Finding the biaxial strain in the (001) plane that gives CdTe (zinc blende) its wanted strain normal to the plane

At which biaxial strain in the (001) plane does the strain normal to the plane of CdTe (zinc blende) reach -2.6 %, within 0.3 %? Calculations with PET-MAD-S 1.6 in UPET answer this. Only the settings -2, -1, +1 and +2 % are available for a run, and the search stays within them.

The search begins at -2 %, which gives 2.8 %. At this point the value is too high. The next run uses -1 %, because a crystal that is stretched in a plane usually gets thinner across it, and it gives 1.5 %. A straight line through the last two runs reaches the target at about +2.2 %. The nearest available setting is +2 %, and it gives -2.8 %. That is close enough to the target of -2.6 %, and the search ends here.